Target: a band gap of 2.13 eV for Ge3N4 (P6_3/m), within 0.01 eV. Setting varied: strain along [1-100] under uniaxial stress. Method: PBEsol in VASP. Keep in mind that the calculations are available at 0, +1.2, +2.4 and +3.6 % and at no other settings.

Starting at +1.2 %, we obtain 2.06 eV. Since the value is too low and one run says nothing about direction, we add a run at 0 %, which yields 2.13 eV. This is acceptably close to the target of 2.13 eV, so the search is complete.